The question addressed here is at which share of Ru replaced by Pd the density of states near the Fermi level of Ru (hcp) comes to 0.800 states/eV per atom within 0.040 states/eV per atom. Calculations with PBEsol in VASP 6.6.1 provide the answer. Runs can be carried out at 0, 25, 50 and 75 %, and at no other setting.

At 25 %, the initial run gives 1.091 states/eV per atom. This value is too high, and a single run does not show which direction to take, so a second run is made at 0 %. It gives 0.801 states/eV per atom. This satisfies the tolerance, which concludes the search.